We determine at what share of La replaced by Bi the formation energy of La3GaBr3 (Pm-3m) comes to -0.279 eV/atom within a tolerance of 0.060 eV/atom. The calculations are carried out with PET-OMAD-S in UPET 0.3.1. Only the settings 0, 33.3, 66.7 and 100 % are admissible in the runs, which means that the search proceeds over these values alone.

We begin at 33.3 %, where the calculation yields -1.064 eV/atom. Since the value is too low and a single point cannot indicate which way to proceed, a second run at 100 % follows. It gives -0.244 eV/atom. This lies within the tolerance around the target of -0.279 eV/atom, so the search ends here after two runs. An interpolation between the calculated points indicates that the value would equal -0.279 eV/atom at roughly 97.2 %.